## The strain along [11-20] under uniaxial stress at which SiC (R3m) reaches a target mean nearest-neighbour distance

We determine the strain along [11-20] under uniaxial stress for which the mean nearest-neighbour distance of SiC (R3m) equals 1.8800 Å within 0.0007 Å, and we do so by running PBEsol calculations in VASP. For this question, the available settings are -1.6, -0.8, 0, +0.8 and +1.6 %, and we cannot compute any values in between.

The first run, at +1.6 %, gives 1.8878 Å. So far the result is too high. We know that stretching a crystal usually moves its atoms apart. This points to 0 %, which yields 1.8865 Å. Since the last step brings us closer without reaching the target, we go on to -1.6 %, which gives 1.8744 Å. A linear estimate from the last two points puts the target at about -0.86 %. The closest setting available is -0.8 %, and it yields 1.8804 Å. Since the value is within the tolerance, the search ends.

The following table summarises each run of this search in the order it takes place.

| strain (%) | mean nearest-neighbour distance (Å) |
|---|---|
| 1.6 | 1.8878 |
| 0 | 1.8865 |
| -1.6 | 1.8744 |
| -0.8 | 1.8804 |